Using SevenNet-0 in SevenNet, I search for the pressure at which the volume per atom of VPb2BiO6 (P4/mmm) equals 13.39 Å³, within 0.06 Å³. The settings at which I am able to carry out runs are 0, 3, 6 and 12 GPa.

My first run is at 0 GPa. The result is 14.59 Å³.

My result is too high at this point. Since pressure lowers the volume per atom, the next setting should be 3 GPa. It gives 14.24 Å³.

From the last two runs, a straight line suggests about 10.3 GPa. I take 12 GPa, the nearest available setting, which gives 13.42 Å³.

That meets the tolerance, and the search is complete.